The aim is a mean nearest-neighbour distance of 2.392 Å for Ca3PbF8 (Pm-3m), within 0.001 Å. The biaxial strain in the (001) plane required is searched for with PBEsol in the unnamed code. No settings other than -0.8, 0, +0.8 and +1.6 % were considered in the runs.

The first calculation, at +1.6 %, results in 2.399 Å.

The result is too high, and stretching a crystal usually moves its atoms apart. The next setting is therefore 0 %, for which 2.385 Å is obtained.

The target is estimated at about +0.80 % by a straight line through the last two points. A run at +0.8 %, the nearest available setting, gives 2.392 Å.

With 2.392 Å at +0.8 %, the target is reached, and the search is completed after three runs.